Biaxial strain in the (111) plane as a control on the lattice thermal conductivity at 300 K of ZnTe (zinc blende)

We sought the biaxial strain in the (111) plane at which the lattice thermal conductivity at 300 K of ZnTe (zinc blende) reached 18.7 W/(m K) to within 0.5 W/(m K), using r2SCAN calculations in VASP. The search was limited to the settings for which runs were possible, namely 0, +0.75, +1.5 and +2.25 %.

The search began at 0 %, with a result of 21.5 W/(m K). Because the first run, at an extreme setting, already gave a value that was too high, the search could only move in one direction. +0.75 % came next and gave 18.7 W/(m K). This met the target of 18.7 W/(m K) within the tolerance after two runs in total.